Search among 11 crystals of three elements for a band gap of 5.76 eV within 0.20 eV, calculating one candidate at a time with HSE03 in the unnamed plane-wave code. Geometries come from an earlier relaxation with PBEsol. Candidates and their known mean atomic mass:

| candidate | structure | mean atomic mass (u) |
|---|---|---|
| TiSi2O6 | C222 | 22 |
| CrWN2 | Cm | 66 |
| BaVS3 | P6_3/mmc | 57 |
| CrMoN2 | Cm | 44 |
| ZnCuO2 | P-4m2 | 40 |
| HoNiSb | half-Heusler | 115 |
| MgCd4O5 | Cm | 55 |
| CdSO4 | Pmn2_1 | 35 |
| Sc4AlN5 | I4/m | 28 |
| ZrGeO4 | Cmmm | 38 |
| ScNiSb | half-Heusler | 75 |

In earlier results for crystals of three elements, the band gap is mostly smaller when the mean atomic mass is higher. This is used to pick candidates. Beginning with Sc4AlN5, the result is 1.11 eV. That is too low, so the next candidate has a lower mean atomic mass: TiSi2O6, with 22 u. It gives 5.77 eV. It is within tolerance, so this is the crystal sought.